This search asks at which biaxial strain in the (001) plane the volume per atom of Al10Ni3Rh2 (P4/mmm) reaches 16.2 Å³, within 0.1 Å³. PET-OMat-S calculations in UPET answer it. For this question, the data set offers runs at 0, +1.5, +3 and +4.5 % and nowhere else.

A first run at 0 % returns 15.9 Å³. The value so far is too low. Since stretching a crystal usually gives it more volume, the search moves to +3 %, which gives 16.6 Å³. A straight line through the last two runs reaches the target at about +1.3 %. The nearest available setting is +1.5 %, which gives 16.2 Å³. The target, 16.2 Å³, is reached within the tolerance, and the search stops.